Selection of a crystal by Debye temperature from crystals that contain cadmium

Target: a Debye temperature of 212 K, within 7 K, among 9 crystals that contain cadmium. Each candidate is calculated in turn with CHGNet 0.3.0 in the chgnet package. From earlier calculations, the candidates have the following mean nearest-neighbour distances.

| candidate | structure | mean nearest-neighbour distance (Å) |
|---|---|---|
| MgCdW2O8 | P2 | 1.9341 |
| CdNiO2 | R-3m | 2.2082 |
| CdTe | zinc blende | 2.8730 |
| MgZnCd2O4 | R3m | 2.0516 |
| CaCdCo4O8 | F-43m | 1.9865 |
| CdS | zinc blende | 2.5720 |
| CdO | wurtzite | 2.2310 |
| MgCdCu4O6 | Cm | 1.9811 |
| ZnCd5O6 | P31m | 2.1299 |

The choice is guided by earlier results for crystals that contain cadmium: where the mean nearest-neighbour distance is larger, the Debye temperature is mostly lower.

CdS comes first and gives 125 K. This is too low, so a crystal with a smaller mean nearest-neighbour distance is next: CdO, at 2.2310 Å. It gives 208 K. The result meets the target of 212 K within tolerance, and the search ends with this crystal after two runs.